Thickness of a film with (110) faces required for a given electron affinity of CdTe (zinc blende)

Calculations with LDA in VASP 6.6.1 determine which thickness of a film with (110) faces brings the electron affinity of CdTe (zinc blende) to 3.60 eV, within 0.03 eV. The settings at which a run can be performed are 4.5, 6.8, 9.1 and 11.4 Å, and no intermediate values are available.

The first run, at 6.8 Å, gives 3.94 eV.

This is above the target. One run does not show which direction lowers the value, so a second run is made at 4.5 Å. It gives 3.59 eV. That lies within the tolerance, so no further run is needed. Total: two runs.